Aim: find the pressure at which Si (Ia-3) has a volume per atom of 18.045 Å³ (tolerance 0.030 Å³). Method: EDIP, run in LAMMPS 22 Jul 2025. Only 0, 1.5, 3 and 4.5 GPa can be run, and nothing else is available.

Began at 0 GPa and got 18.707 Å³. The result is too high, and pressure lowers the volume per atom. Moved to 1.5 GPa accordingly, which gives 18.477 Å³. A straight line through the last two runs reaches the target at about 4.3 GPa. Nearest available setting is 4.5 GPa, which gives 18.030 Å³. This is close enough to 18.045 Å³, so the search ends here, after three runs.